The target is a density of 9.75 g/cm³ for PbO2 (Pbcn), to within 0.01 g/cm³. The setting varied is biaxial strain in the (100) plane, and each run uses PET-OMAD-S+D3(BJ) in UPET. Calculations are available only at the following settings: -1, 0, +1 and +2 %.

The first run, at 0 %, gives 9.83 g/cm³. It is known that stretching a crystal usually lowers its density. With the current value too high, the next run uses +2 % and yields 9.67 g/cm³. On a straight line through the previous two results the target falls at about +1.0 %. Running at +1 %, the nearest setting, gives 9.75 g/cm³. The search is complete after three runs, since the result lies within the tolerance.